**Which of the crystals of space group Pm meets a target band gap**

Which of 8 crystals of space group Pm has a band gap of 2.732 eV, within 0.090 eV? The band gap is calculated with PBEsol in Quantum ESPRESSO 7.5, one candidate at a time.

Already known for all candidates is the mean atomic mass, listed below.

\begin{tabular}{lr}
\hline
candidate & mean atomic mass (u) \\
\hline
TiWO5 & 45 \\
YScAl2N4 & 30 \\
AlGa2InAsP3 & 56 \\
ZrTi2PtSi4 & 62 \\
Ti4Nb2C3N3 & 38 \\
CdGeS2 & 62 \\
AlGaIn2SbAs3 & 84 \\
Al7InN8 & 26 \\
\hline
\end{tabular}

In earlier results for crystals of space group Pm, a smaller band gap mostly came with a higher mean atomic mass, so the mean atomic mass serves as a guide.

We start with TiWO5. Its band gap comes out at 1.286 eV. The result is below the target. Moving to a lower mean atomic mass, we try Al7InN8 (26 u), which gives 2.730 eV. This crystal fits the target, and the search ends here.